At which pressure does the minimum direct gap of TlBiS2 (R-3m) come to 0.84 eV, give or take 0.01 eV? We answer this with HSE06@PBE runs in GPAW 26.7.0. Structures come from an earlier relaxation with r2SCAN. The available settings are limited to 0, 0.5, 1, 1.5 and 2 GPa, and the answer must be sought among these.

Starting point 0 GPa, result 0.88 eV. Since the first run already used an extreme setting and its value was too high, the search can only move one way. 1 GPa is next and gives 0.79 eV. A straight line through the last two runs hits the target at about 0.44 GPa. The nearest available setting is 0.5 GPa, which gives 0.83 eV. This falls within the tolerance of the target, and the search ends after three runs.